The band gap of crystals of space group P3m1 and the selection of a candidate

To find which of 11 crystals of space group P3m1 reaches a band gap of 4.093 eV within 0.080 eV, the candidates are calculated one by one with LDA (VWN) in FLEUR. Relaxed structures were taken from a prior step with PBEsol. Already known for all candidates, the mean atomic mass is collected in the table below.

| candidate | mean atomic mass (u) |
|---|---|
| GaB2As2P | 45 |
| Co2Pd2SiGe | 72 |
| RuRe | 144 |
| AlBN2 | 16 |
| MgZn5S6 | 45 |
| MgCd2Se3 | 81 |
| Al3As2P | 44 |
| Co2Pt2SiGe | 101 |
| YGaN2 | 47 |
| Co2Ni2SiGe | 56 |
| ZnSiN2 | 30 |

For crystals of space group P3m1, earlier results indicate that a higher mean atomic mass usually comes with a smaller band gap. The search uses this as a guide.

Starting with GaB2As2P, the calculation gives 0.000 eV. With the value too low, AlBN2 follows, having a lower mean atomic mass of 16 u. It gives 4.063 eV. This crystal is therefore the one that was sought.